Search among crystals with the cubic Laves structure for a target density

Target: a density of 7.688 g/cm³, within 0.300 g/cm³. Candidates: 16 crystals with the cubic Laves structure. Method: PET-OMAD-S in UPET 0.3.1, one candidate per run.

For each candidate, the mean atomic mass is known in advance. The table lists it.

| candidate | mean atomic mass (u) |
|---|---|
| ZrW2 | 153.0 |
| ZrV2 | 64.4 |
| KBi2 | 152.4 |
| NaHg2 | 141.4 |
| YNi2 | 68.8 |
| YIr2 | 157.8 |
| LaPt2 | 176.4 |
| MgW2 | 130.7 |
| ScAl2 | 33.0 |
| NbCr2 | 65.6 |
| CsBi2 | 183.6 |
| LaNi2 | 85.4 |
| NbW2 | 153.5 |
| ZrIr2 | 158.6 |
| MgPt2 | 138.2 |
| CaPd2 | 84.3 |

Previous results on crystals with the cubic Laves structure indicate that the density is mostly higher when the mean atomic mass is higher. This trend directs the search.

1. The first candidate is CsBi2. Its density comes out as 8.228 g/cm³.
2. This is too high, so the next candidate has a lower mean atomic mass: LaPt2, with 176.4 u. It gives 14.943 g/cm³.
3. The result for LaPt2 moved away from the target, against the rule of thumb. The mean atomic mass alone does not decide the outcome. The search continues. Since the value is above the target, the search moves to a lower mean atomic mass. CaPd2, at 84.3 u, yields 7.635 g/cm³.

This matches 7.688 g/cm³ within the tolerance. The search ends here.